## Crystals that contain lanthanum: locating a target elastic constant C11

Among 10 crystals that contain lanthanum, which has an elastic constant C11 of 300.54 GPa, within 6.00 GPa? We calculate the elastic constant C11 for one candidate after another with MACE-MPA-0 in MACE.

The table lists the mean nearest-neighbour distance of every candidate, taken from earlier calculations.

```
candidate    structure  mean nearest-neighbour distance (Å)
LaAlAsP           P3m1                                 2.55
LaYCr2O6            R3                                 2.07
La2CoO4         I4/mmm                                 2.14
LaScIn2O6        P-6m2                                 2.19
LaSc3O6           P3m1                                 2.17
LaLuBiAs           R3m                                 3.02
LaN          rock salt                                 2.65
LiLa2ZnTl2       P-6m2                                 3.04
LiLaAu4Ge4        P4mm                                 2.69
LaBi3       Cu3Au type                                 3.55
```

Earlier results for crystals that contain lanthanum show that those with a larger mean nearest-neighbour distance mostly have a lower elastic constant C11. This guides the choice of the next candidate. Start with LaBi3. The result is 53.61 GPa. The result falls short of the target. We therefore choose LaYCr2O6, whose mean nearest-neighbour distance is smaller (2.07 Å), and obtain 302.30 GPa. The result meets the target of 300.54 GPa, so this is the crystal that was looked for.